## Tuning the density of Mg2AsBr (R3m) by varying the pressure

The question is at which pressure the density of Mg2AsBr (R3m) reaches 3.03 g/cm³, within 0.04 g/cm³. I answered it with PBE calculations in VASP 6.6.1. Calculations can only be done at 0, 2, 4, 6 and 8 GPa.

The first run is at 0 GPa and gives 2.83 g/cm³. So far the value is too low. The next setting follows from the fact that pressure raises the density, which points to 2 GPa. Its result is 3.06 g/cm³. That meets the target within the tolerance, and the search ends there.